This search concerns WSiGeO6 (P2): which pressure gives a band gap of 2.47 eV, within 0.02 eV? Each run is a rev-vdW-DF2 calculation in VASP 6.6.1. Only the settings 0, 3, 6 and 9 GPa are available, so the search is limited to these values.

First setting: 0 GPa. Result: 2.79 eV. The value from the first run, made at the extreme setting, is too high. With only one direction left, we take 3 GPa next. The result is 2.61 eV.

A straight line through the last two runs reaches the target at about 5.3 GPa. The nearest available setting is 6 GPa, which gives 2.55 eV. The linear estimate from the last two runs puts the target near 10.0 GPa. We run at 9 GPa, the closest setting available, and get 2.48 eV. That is within the tolerance, and the search ends after four runs.

The table below lists all runs described above, in the order in which they were made.

```
pressure (GPa)  band gap (eV)
0                        2.79
3                        2.61
6                        2.55
9                        2.48
```